**Target surface energy in films with (11-20) faces**

We search 14 films with (11-20) faces for a surface energy of 2.072 J/m², within 0.090 J/m². One candidate is calculated at a time, with PBEsol in GPAW 26.7.0.

Earlier calculations give the mean nearest-neighbour distance of every candidate. The values are listed below.

| candidate | crystal structure | film | mean nearest-neighbour distance (Å) |
|---|---|---|---|
| K2Be2AsP(11-20) | P-6m2 | 5.7 Å | 2.419 |
| SnPbTeSe(11-20) | R3m | 6.6 Å | 2.791 |
| Si3Ge3C2(11-20) | P3m1 | 8.4 Å | 2.064 |
| Cd2TeSe(11-20) | R3m | 11.1 Å | 2.641 |
| TaNbN(11-20) | P3m1 | 4.6 Å | 2.056 |
| Y2SO2(11-20) | P-3m1 | 7.5 Å | 2.272 |
| InAuSb2(11-20) | P3m1 | 6.4 Å | 2.684 |
| HgZnTe2(11-20) | R3m | 6.7 Å | 2.638 |
| MoP(11-20) | WC type | 6.4 Å | 2.393 |
| TaSiC2(11-20) | P6_3mc | 6.4 Å | 1.889 |
| GaAlAs2(11-20) | P3m1 | 4.0 Å | 2.407 |
| In3Pd2(11-20) | P-3m1 | 6.8 Å | 2.716 |
| Al2InAsP2(11-20) | P3m1 | 6.0 Å | 2.394 |
| Ga3InC3(11-20) | P-6m2 | 3.4 Å | 1.984 |

Earlier results for films with (11-20) faces show that those with a larger mean nearest-neighbour distance mostly have a lower surface energy. This guides the choice.

First candidate: SnPbTeSe(11-20). Result: 0.450 J/m². The result is below the target. Next is Y2SO2(11-20), whose mean nearest-neighbour distance is smaller, at 2.272 Å. It gives 1.276 J/m². Below the target, so we move to a smaller mean nearest-neighbour distance. Ga3InC3(11-20) has 1.984 Å and gives 1.214 J/m². Ga3InC3(11-20) goes the wrong way. The mean nearest-neighbour distance alone does not decide the result. We continue. To bring the result up, TaSiC2(11-20) was tried, having a smaller mean nearest-neighbour distance of 1.889 Å. It gives 2.055 J/m². This is the one that was looked for. The search stops after four runs.